**Matching a required formation energy within a set of crystals of space group P4/mmm**

Among 11 crystals of space group P4/mmm, a crystal with a formation energy of −0.408 eV/atom, within 0.100 eV/atom, was sought. Candidates were calculated one after another using PBEsol in GPAW 26.7.0.

For each candidate, mean nearest-neighbour distance was available from earlier calculations and is shown here.

```
candidate   mean nearest-neighbour distance (Å)
Ga2CuPt                                   2.649
Al5InN6                                   2.002
Al3Cu2Ir                                  2.569
GaTlSb2                                   3.068
BaGeSO2                                   2.275
LuTi2BiO6                                 2.092
TiIn                                      2.957
TaW2Mo                                    2.750
Ti2AlIr                                   2.694
Zn2Ru4GeSn                                2.607
NaZr2BiO6                                 2.203
```

The choice was guided by earlier results for crystals of space group P4/mmm: in most of them, a larger mean nearest-neighbour distance came with a higher formation energy.

Starting with Zn2Ru4GeSn, the result was −0.053 eV/atom.

Being too high, the value called for a crystal with a smaller mean nearest-neighbour distance. Al3Cu2Ir, at 2.569 Å, was chosen and gave −0.431 eV/atom.

This crystal met the tolerance, and the search ended with it. In total, two runs were made.